Finding a target volume per atom among crystals that contain iridium

Which of 13 crystals that contain iridium has a volume per atom of 13.12 Å³, within 0.50 Å³? We calculate the volume per atom one candidate at a time with PBE+U in VASP 6.6.1. The candidates and their known mean atomic masses:

| candidate | structure | mean atomic mass (u) |
|---|---|---|
| Fe5IrO8 | C2 | 42.82 |
| Na3Gd3IrAs4 | P6_3mc | 93.88 |
| EuIr2C2 | Fddd | 112.08 |
| Gd4Ni6IrSi6 | Im-3m | 78.93 |
| Gd2Al9RhIr2 | Cmcm | 74.62 |
| Eu2Mg17Ir4 | I-42m | 64.61 |
| Sr4MnIrO8 | P4/mmm | 51.83 |
| Eu3Ir4Sn4 | I-43m | 154.51 |
| CoIr2O6 | C2/c | 59.93 |
| Ba2VIrO6 | Fm-3m | 61.38 |
| Co2IrMoO8 | C2/m | 44.50 |
| EuIr3Ge7 | R-3c | 112.46 |
| Ca3MnIrO6 | R-3c | 42.13 |

For crystals that contain iridium, earlier results link a higher mean atomic mass mostly to a larger volume per atom. We pick candidates with this in mind. A first calculation for Fe5IrO8 yields 11.47 Å³. We need a higher mean atomic mass and take Sr4MnIrO8, with 51.83 u. It returns 13.92 Å³. Fitting a straight line to the last two results places the target at a mean atomic mass of about 48.89 u. Co2IrMoO8, at 44.50 u, is the closest of those left, and its result is 12.66 Å³. That matches the target 13.12 Å³ within the tolerance, and the search stops at this crystal after three runs.